At which biaxial strain in the (0001) plane does the minimum direct gap of W3MoSe8 (P-6m2) reach 1.33 eV, within 0.01 eV? PBE+D3(BJ) calculations in GPAW answer this. Calculations are available only at -1, -0.5, 0, +0.5 and +1 %.

Run one, at 0 %: 1.28 eV. One run cannot show the direction for a value below the target. A run at +1 % is added and gives 1.18 eV. By a linear estimate the target lies at about -0.50 %. The run at -0.5 %, the nearest setting, gives 1.33 eV. The value falls within the tolerance, and no further runs are needed.